We want the biaxial strain in the (11-20) plane that brings the volume per atom of VGa3O7 (R3m) to 12.14 Å³. A deviation of up to 0.02 Å³ is accepted. The runs use GFN1-xTB, in tblite 0.8.0. Bear in mind that the runs are limited to -1, 0, +1 and +2 %.

To begin, we take 0 %. This yields 11.88 Å³.

The current value is too low. It is known that stretching a crystal usually gives it more volume. This points towards +1 %, which gives 12.01 Å³.

A straight line through the last two runs reaches the target at about +2.0 %. The nearest setting available is +2 %. It gives 12.15 Å³.

The result falls within the tolerance. No further runs are needed.